# Search for the biaxial strain in the (001) plane that sets the effective hole mass of Ag3SnP7 (P2_1/m)

Using PBEsol in VASP, runs at several settings of the biaxial strain in the (001) plane are made until the effective hole mass of Ag3SnP7 (P2_1/m) lies within 0.01 mₑ of 0.56 mₑ. Calculations are available only at 0, +1, +2 and +3 %.

A first calculation at 0 % gives 0.53 mₑ. The first run sat at the limit of the available settings and fell short of the target. The next run, with +2 %, gives 0.59 mₑ. A straight line through the two latest runs meets the target at roughly +1.0 %. The next run is therefore at +1 %, the nearest available setting, giving 0.55 mₑ. This run is within the tolerance, and the search concludes after three runs.